We sought the biaxial strain in the (111) plane at which the mean nearest-neighbour distance of BAs (zinc blende) reaches 2.0443 Å, within 0.0010 Å. The mean nearest-neighbour distance was calculated with PBEsol in VASP. Only -1.6, -0.8, 0, +0.8 and +1.6 % are available as settings for the runs.

At +0.8 %, the result is 2.0699 Å. The current result is too high. Because stretching a crystal usually moves its atoms apart, the search moved to 0 %, which gave 2.0688 Å.

The target was not yet reached, so we went on to -1.6 %. It gives 2.0442 Å. The search stops here, since the result matches 2.0443 Å within the tolerance. From interpolation between the runs, we estimate that 2.0443 Å is met exactly at about -1.593 %.